We search 11 crystals of space group P-43m for a longitudinal speed of sound of 5.458 km/s, with a tolerance of 0.090 km/s. Candidates are calculated one by one using SevenNet-0 in SevenNet. The table below lists the volume per atom of each candidate from earlier calculations.

| candidate | volume per atom (Å³) |
|---|---|
| Ga3BP4 | 18.1 |
| Zn4SO3 | 14.1 |
| V4Fe4BiSb3 | 16.7 |
| Be4Te3O | 17.5 |
| ZnCd3O4 | 15.8 |
| Ti4NiPt3Ge4 | 17.3 |
| ZnCd3Se4 | 28.3 |
| Ga4Sb3P | 27.4 |
| Al4AsP3 | 21.5 |
| ZnCd3Te4 | 34.6 |
| Ti4Ni3PtGe4 | 15.9 |

Within crystals of space group P-43m, earlier results show that the longitudinal speed of sound is mostly lower when the volume per atom is larger. Candidates are chosen with this in mind.

1. The search begins with Be4Te3O, which gives 4.214 km/s.
2. Since the value is below the target, the next choice is Zn4SO3, whose volume per atom is smaller at 14.1 Å³. The result is 5.439 km/s.

The calculation for Zn4SO3 gives 5.439 km/s, which meets the target. In total the search needed two runs.